The question is at which share of Al replaced by Ga the formation energy of AlH3 (Fd-3m) reaches 0.147 eV/atom, within 0.009 eV/atom. I answer it with AM05 calculations in SIESTA. Runs are available only at 0, 25, 50, 75 and 100 %.

The first run, at 50 %, gives 0.105 eV/atom. Too low. A single run gives no direction, so I added a run at 75 % and got 0.148 eV/atom. That is within tolerance, so I stopped there. For exactly 0.147 eV/atom, interpolation between the runs gives roughly 74.4 %.